Searching crystals of space group Cmc2_1 for a target minimum optical phonon frequency

Among 11 crystals of space group Cmc2_1, the workflow searches for one with a minimum optical phonon frequency of 50.21 cm⁻¹ within 6.00 cm⁻¹. The minimum optical phonon frequency is obtained from r2SCAN calculations in the unnamed code, one candidate at a time.

For each candidate, the volume per atom is already known from previous calculations and is listed below.

```
candidate  volume per atom (Å³)
WP2                       14.78
Cd3TeSe2                  30.86
Ga3AsN2                   14.37
MgZn2Te3                  30.26
CdHg2SeS2                 26.94
Al3BN4                     9.17
LuTaO4                    13.00
Ge2N2O                    13.80
Mg2CdSeS2                 24.63
MgZn2S3                   20.58
Mg2AsN3                   11.97
```

The choice of candidates is guided by earlier results for crystals of space group Cmc2_1: there, a larger volume per atom mostly comes with a lower minimum optical phonon frequency.

The first candidate is LuTaO4, with a calculated minimum optical phonon frequency of 67.61 cm⁻¹. Since the value is too high, a candidate with a larger volume per atom is chosen next. This is WP2, whose volume per atom is 14.78 Å³, and its result is 162.72 cm⁻¹. The result for WP2 moved away from the target, against the rule of thumb, so the volume per atom is not all that decides the outcome. The search continues. Since the value is too high, a candidate with a larger volume per atom is chosen next. This is Mg2CdSeS2, whose volume per atom is 24.63 Å³, and its result is 53.02 cm⁻¹. With this result inside the tolerance, the crystal is identified, and the workflow stops after three runs.